Screening crystals of the Cu3Au type that contain platinum for a target longitudinal speed of sound

We have 11 crystals of the Cu3Au type that contain platinum and want the one whose longitudinal speed of sound is 3.815 km/s, give or take 0.060 km/s. Each candidate is calculated separately with MACE-MPA-0 in MACE 0.3.16.

For each candidate, the mean nearest-neighbour distance is known from earlier work. The table lists them.

```
candidate  mean nearest-neighbour distance (Å)
CuPt3                                     2.75
AuPt3                                     2.84
CdPt3                                     2.86
PtW3                                      2.81
PtIr3                                     2.74
Al3Pt                                     2.75
AgPt3                                     2.82
GaPt3                                     2.79
Au3Pt                                     2.91
TiPt3                                     2.79
Ni3Pt                                     2.58
```

Earlier results for crystals of the Cu3Au type that contain platinum show that those with a larger mean nearest-neighbour distance mostly have a lower longitudinal speed of sound. That is a useful guide when choosing the next candidate.

Starting with GaPt3, the result is 4.094 km/s. The result is above the target, so I moved to a crystal with a larger mean nearest-neighbour distance, namely AuPt3 (2.84 Å). That gives 3.677 km/s. Drawing a straight line through the last two points, the target sits near a mean nearest-neighbour distance of 2.82 Å. The closest remaining crystal is AgPt3, at 2.82 Å, which gives 3.820 km/s. So this crystal is the one, found after three runs.